Which of 9 crystals of three elements has a refractive index of 2.26, within 0.03? Candidates are calculated one by one, using PBEsol in VASP. Previous calculations provide the minimum direct gap for each candidate, as follows.

```
candidate                  minimum direct gap (eV)
Cs2IBr (Heusler)                              4.13
AlB3N4 (P3m1)                                 4.81
Li2PdH4 (I4/mmm)                              1.99
SiPb6O8 (F-43m)                               2.31
NaYF4 (R-3m)                                  6.78
Cs3NbO8 (I-42m)                               3.06
CaSnO3 (cubic perovskite)                     2.69
KLi2Sb (Heusler)                              1.71
Sr2AsBr (R-3m)                                1.31
```

Earlier results for crystals of three elements show that those with a larger minimum direct gap mostly have a lower refractive index. This guides the choice of candidates. Starting with CaSnO3, the refractive index comes out at 2.05. Next comes Li2PdH4, chosen for its smaller minimum direct gap of 1.99 eV because the last result was too low, and it yields 2.27. Li2PdH4 gives 2.27, which satisfies the target. In total, two runs were needed.